Dependence of the volume per atom of InAgI2 (I4/mcm) on biaxial strain in the (110) plane

The aim is to find the biaxial strain in the (110) plane at which the volume per atom of InAgI2 (I4/mcm) reaches 36.00 Å³, within 0.07 Å³. This is determined by calculations with MACE-MPA-0 in MACE. Results may be obtained at -1, 0, +1 and +2 %, but not at intermediate or other settings.

At 0 %, the first run yields 35.05 Å³.

At this stage the result was too low. It is known that stretching a crystal usually gives it more volume. Accordingly, the search moved to +1 %, where the calculated value was 35.51 Å³.

A straight line through the last two runs reaches the target at about +2.1 %. The nearest available setting, +2 %, gives 35.99 Å³.

As this is within the tolerance of the target value, no further runs were made. The search required three runs.